This entry seeks the share of Sb replaced by P at which GaSb (zinc blende) has a heat capacity at 300 K of 23.94 J/(K·mol of atoms). A deviation of 0.10 J/(K·mol of atoms) is accepted. The runs use PBEsol in VASP. Runs are available only at the following settings: 0, 25, 50, 75 and 100 %.

At 50 % the result is 23.09 J/(K·mol of atoms). This falls short of the target. A second setting is tried to see the trend. At 100 % the result is 21.88 J/(K·mol of atoms). A straight line through the two latest points reaches the target at roughly 15 %. The setting 25 % comes closest. The run there gives 23.54 J/(K·mol of atoms). By a linear estimate, the target lies near 7 %. The next run uses 0 %, which is nearest. It gives 23.89 J/(K·mol of atoms). This lies within the tolerance, and the search ends.

All runs described above appear in the following table. They are given in the order of execution.

```json
[
  {"share replaced (%)": 50, "isobaric heat capacity at 300 K (J/(K·mol of atoms))": 23.09},
  {"share replaced (%)": 100, "isobaric heat capacity at 300 K (J/(K·mol of atoms))": 21.88},
  {"share replaced (%)": 25, "isobaric heat capacity at 300 K (J/(K·mol of atoms))": 23.54},
  {"share replaced (%)": 0, "isobaric heat capacity at 300 K (J/(K·mol of atoms))": 23.89}
]
```